Searching crystals of space group Pm that contain oxygen for a given band gap

Which of these 12 crystals of space group Pm that contain oxygen has a band gap of 0.84 eV? We accept anything within 0.10 eV and check candidates one by one with mBJ calculations in VASP. These calculations use structures that were relaxed with a different method, PBEsol.

The mean atomic mass is known for each crystal on the list:

```
candidate   mean atomic mass (u)
Al3GaO6                     24.7
MgCdSn2O4                   54.8
RbNaH2O2                    23.7
ZrTi2Pb3O9                  63.5
GaIn3O6                     51.0
Ag2TeH2O                    60.2
Al2GaInO6                   33.5
TaSbO5                      54.7
K2IClO6                     33.7
CdSnH2O4                    37.1
TiCdH2O4                    28.3
K2TaNbO6                    44.8
```

We can use a trend from earlier results: among crystals of space group Pm that contain oxygen, when the mean atomic mass goes up, the band gap mostly goes down. So when the band gap should be smaller, we pick a candidate whose mean atomic mass is higher.

First up is MgCdSn2O4, with a band gap of 1.40 eV.

The result exceeds the target. The next choice, Ag2TeH2O, has a higher mean atomic mass of 60.2 u and gives 0.86 eV.

This is the crystal we were looking for, so the search ends here.